**Crystals that contain sulfur with a desired minimum direct gap**

Which of 11 crystals that contain sulfur has a minimum direct gap of 0.65 eV, within 0.03 eV? We calculate the minimum direct gap one candidate at a time with LDA in CP2K 2026.2. Before these calculations, each structure was relaxed with PBE+D3(BJ). The table gives the known mean atomic mass of every candidate.

| candidate | mean atomic mass (u) |
|---|---|
| In2SeS (P6_3mc) | 85.2 |
| Mo4Se7S (Cm) | 80.7 |
| Sn2SeS3 (P2_1/m) | 68.8 |
| Mo2TeS3 (Cm) | 69.3 |
| BiSb3Te3S3 (R3m) | 105.3 |
| Sb2S3 (Pnma) | 67.9 |
| GaInS2 (P-3m1) | 62.2 |
| GaInSeS (R3m) | 73.9 |
| Sn5Se9S (P3m1) | 89.1 |
| Mo4Te2Se5S (Pm) | 88.8 |
| Sb4Te4SeS (Cm) | 110.8 |

Guided by earlier results, in which crystals that contain sulfur with a higher mean atomic mass mostly show a smaller minimum direct gap, the search proceeds accordingly.

1. First, Mo4Te2Se5S is calculated: 1.00 eV.
2. Too high. A higher mean atomic mass is needed, so BiSb3Te3S3 (mean atomic mass 105.3 u) is calculated, giving 0.32 eV.
3. The result falls short of the target. Next is Sn5Se9S, with a lower mean atomic mass of 89.1 u, which yields 0.64 eV.

With this result, the crystal matching 0.65 eV is found.